PdTe (NiAs type): solving for the pressure at a given lattice parameter c

We want the pressure at which PdTe (NiAs type) has a lattice parameter c of 5.5651 Å, to within 0.0020 Å. The runs use PBEsol in the unnamed code. The available settings are 0, 1, 2 and 3 GPa. There are no runs at any other setting.

At 0 GPa, the result is 5.6123 Å. Current value: too high. The physics says that pressure usually shortens the lattice parameters, so the next setting is 2 GPa, and it yields 5.5799 Å. A straight line through the last two runs reaches the target at about 2.9 GPa. The nearest available setting is 3 GPa, which gives 5.5645 Å. That is within the tolerance, so the search stops here.

The table below repeats each run from the text above, in chronological order.

| pressure (GPa) | c (Å) |
|---|---|
| 0 | 5.6123 |
| 2 | 5.5799 |
| 3 | 5.5645 |